Calculations with PBEsol in the unnamed plane-wave code are used to find the isotropic strain at which InAs (zinc blende) has a shortest interatomic distance of 2.659 Å, to within 0.005 Å. The choice is limited to -3, -2.5, -2, -1.5, -1, -0.5, 0, +0.5, +1.5, +2, +2.5 and +3 %, because runs were possible only at these settings.

A first run at -2 % results in 2.583 Å. Up to this point the value was too low. It is known that stretching the lattice lengthens the bonds, so the search moved to +1.5 % and obtained 2.675 Å.

A linear estimate from the last two runs puts the target at about +0.89 %, so the next run is at +0.5 %, the nearest setting available. It gives 2.649 Å. Both +0.5 % and +1.5 % miss the target of 2.659 Å, one from above and one from below, and no setting lies between them. The closer one is +0.5 %, which gave 2.649 Å. Drawing a straight line between the two results gives about +0.88 % for the target.